Here the task is to find which biaxial strain in the (100) plane gives BaTiTe2H2 (Pmm2) a density of 5.863 g/cm³, within 0.010 g/cm³, and PBE calculations in VASP do the work. What we have to work with is a fixed set of settings, namely 0, +0.75, +1.5 and +2.25 %.

We start at 0 %, which gives 5.996 g/cm³. The value so far is too high, and since stretching a crystal usually lowers its density, the next setting to try is +1.5 %, which gives 5.862 g/cm³. That result is within the tolerance, and the search ends. For exactly 5.863 g/cm³, interpolation between the runs gives about +1.489 %.